Which thickness of a film with (100) faces gives CdHgS2 (Pna2_1) the wanted electron affinity

Question: for which thickness of a film with (100) faces is the electron affinity of CdHgS2 (Pna2_1) equal to 4.6 eV, within 0.1 eV? I settle it with calculations at the PBEsol level in VASP. I can only carry out calculations at 3.6, 7.2, 10.8 and 14.3 Å and at no other setting.

The first run, at 3.6 Å, gives 4.1 eV.

Starting from the extreme setting gave a value that is too low, so I move inward to 10.8 Å. The result is 4.8 eV.

With the target between the values at 3.6 Å and 10.8 Å, I go to 7.2 Å and find 4.6 eV.

That is close enough to the target of 4.6 eV, and I stop.